Which pressure gives Ru (hcp) a mean nearest-neighbour distance of 2.631 Å, within 0.001 Å? We address this with PET-OMAD-S calculations in UPET 0.3.1. Calculations are available only at 0, 1.5, 3 and 4.5 GPa.

We start at 3 GPa. This gives 2.623 Å. The current result is too low. It is known that pressure usually brings the atoms closer together. This points to 1.5 GPa, which yields 2.626 Å. A straight line through the last two runs reaches the target near -1.0 GPa. The nearest available setting is 0 GPa. It gives 2.630 Å. This is within the tolerance, so no further run is needed.